Looking for the biaxial strain in the (0001) plane that gives FeMoSn (P6_3/mmc) a maximum atomic spin moment of 2.024 μB (within 0.006 μB). Using PBEsol in Quantum ESPRESSO. Settings are limited to -3, -2, -1 and 0 %. Other values cannot be run.

First run at 0 %: 2.146 μB. Too high at the first run, which sat at the edge of the settings. So we can only go one way. The next run uses −1 %. Result: 2.112 μB. By a straight line through the last two points, the target lies at about −3.6 %. The run at −3 %, the closest setting available, gives 2.024 μB. The result is within the tolerance. The search is finished after three runs.

Full list of runs, in sequence:

```
strain (%)	max. spin moment of an atom (μB)
0	2.146
-1	2.112
-3	2.024
```